The question to be answered is which of 10 crystals that contain magnesium has a minimum direct gap of 0.813 eV, within 0.070 eV. The minimum direct gap is calculated for one candidate at a time with PBE+D3(BJ) in CP2K 2026.2. The geometries were taken from an earlier relaxation carried out with PBEsol. For all candidates, the mean atomic mass is known in advance. The values are as follows.

| candidate | structure | mean atomic mass (u) |
|---|---|---|
| MgZn3CdSe5 | R3m | 72.77 |
| Mg6SbPN2 | P4/mmm | 32.66 |
| Mg2ZnCdO4 | R-3m | 36.30 |
| Mg3Se2S | I-4m2 | 43.82 |
| Mg2Cd2HgSe5 | R3m | 86.89 |
| MgZn2TeSe2 | P3m1 | 73.43 |
| Mg2Sn3O8 | C2/m | 40.98 |
| Lu2MgS4 | spinel | 71.78 |
| Mg2As2O7 | C2/m | 28.22 |
| Mg2SeS | R-3m | 39.91 |

The selection is guided by earlier results for crystals that contain magnesium, in which a higher mean atomic mass mostly accompanies a smaller minimum direct gap.

Mg6SbPN2 is calculated first. The result is 1.276 eV. A value above the target calls for a crystal with a higher mean atomic mass. The choice falls on Mg3Se2S (43.82 u), which yields 2.663 eV. Against expectation, Mg3Se2S has taken the search further from the target. Thus the mean atomic mass alone does not decide the outcome, and further candidates must be tried. As the result is too high, Mg2Cd2HgSe5 is taken next, its mean atomic mass of 86.89 u being higher. The calculation gives 0.476 eV. The linear estimate from the last two results is a mean atomic mass of about 80.25 u. Since MgZn2TeSe2, at 73.43 u, is the closest candidate remaining, it is calculated next, giving 0.845 eV. The crystal sought has thus been found, after four runs.